The aim here is to find the pressure at which Mg2C3 (Pnnm) has a lattice parameter a of 5.21 Å, give or take 0.01 Å. Each run uses PET-OMat-S in UPET. For this, the options are 0, 3, 6 and 12 GPa, with nothing outside that list.

The search opens with a run at 0 GPa. The result is 5.27 Å. 3 GPa comes next, because the value is too high and pressure usually shortens the lattice parameters. This run gives 5.24 Å.

The last two runs, joined by a straight line, suggest about 6.0 GPa. At 6 GPa, the nearest setting on offer, the result is 5.21 Å. This result is within tolerance, and the search is done.

Below is a summary of all runs, in the same order in which they were carried out.

```
pressure (GPa)  a (Å)
0                5.27
3                5.24
6                5.21
```